### Crystals of space group P4mm that contain oxygen: screening for a given elastic constant C11

This page records a search among 9 crystals of space group P4mm that contain oxygen for an elastic constant C11 of 301.6 GPa (tolerance 6.0 GPa). Calculations were done one by one with MACE-MPA-0 in MACE 0.3.16.

Earlier calculations already give the formation energy for all candidates. Here they are:

| candidate | formation energy (eV/atom) |
|---|---|
| Th2PIO2 | -2.59 |
| LaScCu2Te2O2 | -1.83 |
| Th2AsIO2 | -2.59 |
| HfTi2Pb3O9 | -2.54 |
| Mg2ZnCuO4 | -1.90 |
| Th2BiIO2 | -2.42 |
| Sr2ZrHfO6 | -3.44 |
| CeCu2BiSe2O2 | -1.37 |
| Th2SbIO2 | -2.54 |

The choice follows a trend seen earlier among crystals of space group P4mm that contain oxygen, where a higher formation energy mostly goes with a lower elastic constant C11.

I started with Th2BiIO2, which gives 128.3 GPa. That is too low, so next is a crystal with a lower formation energy: Sr2ZrHfO6, with -3.44 eV/atom. It gives 300.8 GPa. This crystal fits the target within the tolerance, and I stopped the search after two runs.